## Tuning the lattice parameter a of AlB3N4 (Pmm2) through the pressure

We now ask at which pressure the lattice parameter a of AlB3N4 (Pmm2) reaches 2.6183 Å, to within 0.0010 Å, and we answer this with calculations using PBE+D3(BJ) in VASP. We should keep in mind that runs are possible only at 0, 2, 4 and 8 GPa.

Starting at 4 GPa, we obtain 2.6288 Å.

We know that pressure usually shortens the lattice parameters. With the current value too high, this points us toward 8 GPa, and the run there gives 2.6189 Å. That falls within the tolerance, so no further runs are needed, and the search is complete after two runs.